Using PBEsol in FLEUR, we searched for the biaxial strain in the (0001) plane giving a density of states near the Fermi level of 0.53 states/eV per atom for NiAs (NiAs type), to within 0.01 states/eV per atom. The search was limited to the settings for which runs were possible, namely -2, -1, 0, +1 and +2 %.

A first run at +1 % gave 0.60 states/eV per atom.

Too high, with no direction known from one run: the next run was at 0 % and gave 0.57 states/eV per atom.

Following a straight line through the previous two runs to about -1.3 %, we ran at the nearest setting, -1 %, and obtained 0.53 states/eV per atom.

This met the target of 0.53 states/eV per atom within the tolerance after three runs in total.